## The pressure at which CdP2 (Pna2_1) reaches the change in volume per atom I was after

Using HSE06 in VASP, I looked for the pressure at which the change in volume per atom of CdP2 (Pna2_1) equals -5.5 % to within 0.2 %. Only the following settings could be computed: 1, 2, 3 and 4 GPa.

I began with 1 GPa, which gives -1.5 %. At the edge of the available range, the first setting gives a value above the target. The search is thus restricted to one side. Setting 2 GPa is tried next and yields -3.0 %. By a straight line through the last two points, the target should lie around 3.7 GPa. At 4 GPa, the nearest setting, the result is -5.5 %. This is within the tolerance, so the search is over.